Goal: find the share of Sn replaced by Ca at which the mean nearest-neighbour distance of SnSe (rock salt) reaches 3.013 Å, within 0.002 Å. Calculated with r2SCAN in VASP 6.6.1. We can compute at 0, 25, 50, 75 and 100 % and at no other settings.

Started at 25 %. Result: 3.004 Å.
Value too low so far. Direction unknown, so tried 50 %. Got 2.992 Å.
From a straight line through the last two results: about 6 %. Nearest setting, 0 %, gives 3.012 Å.
This is within the tolerance of the target. The search ends.